This section seeks, among 11 crystals that contain indium, one whose transverse speed of sound is 3.956 km/s within 0.070 km/s. Each candidate is calculated in turn with PET-OMAD-S in UPET. The table below lists the volume per atom of each candidate, taken from earlier calculations.

```
candidate           volume per atom (Å³)
Y2ScInN4 (R3m)                     13.04
Al3InP4 (P-43m)                    21.57
AlIn2SbAs2 (P3m1)                  28.32
InBSbP (R3m)                       21.44
In4Se3 (R-3m)                      25.28
GaInSb2 (Ima2)                     31.55
Na2InCuP2 (P-4m2)                  19.54
AlInB4Sb6 (Cm)                     21.90
GaInS2 (Pmn2_1)                    21.35
LiZn2InSe4 (I-42m)                 23.87
In2CuAgTe4 (I-4)                   31.42
```

For crystals that contain indium, earlier results indicate that a larger volume per atom usually comes with a lower transverse speed of sound. The search uses this as a guide. First, GaInS2 is calculated, giving a transverse speed of sound of 2.160 km/s. To bring the value up, the next candidate is Y2ScInN4, whose volume per atom is smaller at 13.04 Å³. The result is 3.995 km/s. With this result inside the tolerance, the search among crystals ends after two runs.